Among 13 crystals that contain aluminium, a crystal with a formation energy of −2.8516 eV/atom, within 0.1000 eV/atom, is sought. Candidates are calculated one after the other with MACE-MPA-0 in MACE 0.3.16. Earlier calculations provide the volume per atom of every candidate, as shown below.

| candidate | structure | volume per atom (Å³) |
|---|---|---|
| AlIn3Sb3As | R3m | 32.76 |
| Al4Sb3P | P-43m | 27.18 |
| ZnAl3GaCdO8 | R3m | 10.55 |
| AlRuMo2 | Heusler | 15.11 |
| Na2AlInSi4O12 | C2 | 11.25 |
| Zr2AlC | P6_3/mmc | 17.26 |
| AlGa2InAs4 | R3m | 25.03 |
| Al3Ga2Sb4As | R3m | 28.50 |
| Al2SbP | R-3m | 19.50 |
| MgAl4CdO8 | F-43m | 10.29 |
| Al4Sb2PN | R3m | 21.82 |
| Al2O3 | Pna2_1 | 9.26 |
| Al8Sb4As3P | R3m | 25.93 |

Among crystals that contain aluminium, a larger volume per atom has mostly been found together with a higher formation energy in earlier results. The choice of the next candidate is guided by this.

A first calculation was made for ZnAl3GaCdO8, giving −2.4581 eV/atom. Since the result was too high, Al2O3 was chosen next for its smaller volume per atom of 9.26 Å³. A value of −3.1536 eV/atom was obtained. To bring the result up, a candidate with a larger volume per atom is needed. The next calculation is for MgAl4CdO8, with a volume per atom of 10.29 Å³, and gives −2.8333 eV/atom. This crystal is therefore taken to be the one sought, and the search is concluded after three runs.